Which of 11 sheets that contain nitrogen has a density of states near the Fermi level of 0.570 states/eV per atom, within 0.010 states/eV per atom? Candidates are calculated one by one, using PBE+D3(BJ) in VASP.

Earlier calculations give the following values of mean nearest-neighbour distance for the candidates.

```
candidate                   form  mean nearest-neighbour distance (Å)
Bi3N4        parallel, N over Bi                               2.3226
NbWN2Cl2            single layer                               2.1846
NbIN       turned 180°, I over N                               2.3511
HfPbPN                  3 layers                               2.4360
InPN2                   3 layers                               1.8096
NiBBiN                  2 layers                               1.8858
ZrTiTe2N                3 layers                               2.4762
VSbN2Cl2            single layer                               2.2435
NbBrN        parallel, Br over N                               2.2790
NbWI2N2                 2 layers                               2.3094
MgSe3N                  2 layers                               2.0479
```

The selection draws on earlier results for sheets that contain nitrogen, in which a larger mean nearest-neighbour distance has mostly been accompanied by a higher density of states near the Fermi level. First candidate: NiBBiN, giving a density of states near the Fermi level of 0.234 states/eV per atom. The value falls short of the target. We therefore moved to NbWN2Cl2, whose mean nearest-neighbour distance is larger at 2.1846 Å, and obtained 0.293 states/eV per atom. Next comes NbIN, chosen for its larger mean nearest-neighbour distance of 2.3511 Å because the last result was too low, and it yields 0.566 states/eV per atom. This crystal meets the requirement, and no further candidates need checking.